## Steering SiC (R3m) towards a target volume per atom through the biaxial strain in the (0001) plane

At what biaxial strain in the (0001) plane does the volume per atom of SiC (R3m) reach 10.624 Å³, to within 0.040 Å³? Calculations with PBEsol in VASP answer the question. Only certain settings are open to the calculations here, namely 0, +1.5, +3 and +4.5 %.

At 0 %, the starting point, the result is 10.352 Å³.

At this point the value is too low. It is well established that stretching a crystal usually gives it more volume, so +3 % is the sensible next step. It gives 10.917 Å³.

The linear estimate from the two latest runs is about +1.4 %. Running at +1.5 %, the nearest possible setting, gives 10.632 Å³.

This falls within the tolerance of the target, and the search ends after three runs.